We searched for the share of S replaced by Se that gave CdZnS2 (P-4m2) a lattice parameter a of 3.997 Å, within 0.007 Å. The calculations used Stillinger-Weber in LAMMPS 22 Jul 2025. The answer had to come from runs at 0, 25, 50, 75 and 100 %. Those were the only settings allowed.

The first run was at 25 %. It gave 4.037 Å. This was too high. With one run only, the direction was unknown. A run at 0 % gave 4.001 Å. The result was close enough to the target of 3.997 Å. The search ended after two runs.